Target bulk modulus across crystals of space group P3m1

One at a time, 10 crystals of space group P3m1 are calculated with PET-MAD-S 1.6+D3(BJ) in UPET 0.3.1 until one reaches a bulk modulus of 38.0 GPa, within 6.0 GPa. The table lists the mean nearest-neighbour distance for each candidate, taken from earlier calculations.

```
candidate    mean nearest-neighbour distance (Å)
W2Mo2TeSe7                                 2.544
GeSnSe2S2                                  2.552
SiPbC2                                     1.971
In4TeSe2S                                  2.665
ZnCd3Br2Cl6                                2.624
Zn2TeS                                     2.405
Zn3CdSeS3                                  2.352
Si3PbC4                                    1.913
AlGaInN3                                   1.942
AlGa2N3                                    1.912
```

Earlier results for crystals of space group P3m1 show that a larger mean nearest-neighbour distance mostly goes with a lower bulk modulus. This guides the choice. The first candidate is Zn2TeS, with a bulk modulus of 60.8 GPa. Since the result lies above the target, W2Mo2TeSe7 comes next, with a larger mean nearest-neighbour distance of 2.544 Å. Its value is 41.3 GPa. This crystal fits the target, and no further candidates are needed.